### Finding a wanted ionisation energy among films that contain arsenic

Among 10 films that contain arsenic, one is sought whose ionisation energy equals 5.67 eV within 0.03 eV. Each candidate is calculated in turn with PBEsol in VASP. From earlier calculations, the band gap is known for every candidate. The values are shown below.

```
candidate          crystal structure                    film  band gap (eV)
In4As2PN(11-20)                  R3m                  10.2 Å          0.396
Al3As2P(100)                   I-4m2                   4.0 Å          1.888
AlCdAsSe(11-20)                  R3m                   6.2 Å          1.087
AlBAsN(11-20)                    R3m                   4.9 Å          0.302
BaSrHgAs2(11-20)                P3m1                   6.9 Å          0.958
BeGeAs2(11-20)                   R3m                   7.6 Å          0.203
GaTlAsP(11-20)                   R3m                   4.1 Å          1.162
AlGa4As5(11-20)                  R3m                   4.0 Å          1.573
GaIn4As2P3(11-20)                R3m                   8.3 Å          1.155
Al3AsP2(100)                       –  8 Å, As at the surface          1.219
```

The choice is guided by earlier results for films that contain arsenic, in which a larger band gap was mostly accompanied by a higher ionisation energy. The first candidate is AlCdAsSe(11-20), whose ionisation energy comes out as 5.52 eV. The result lies below the target, so the search turns to Al3AsP2(100), whose band gap of 1.219 eV is larger. Its calculated value is 5.66 eV. That result is within the tolerance, so this is the crystal that was sought.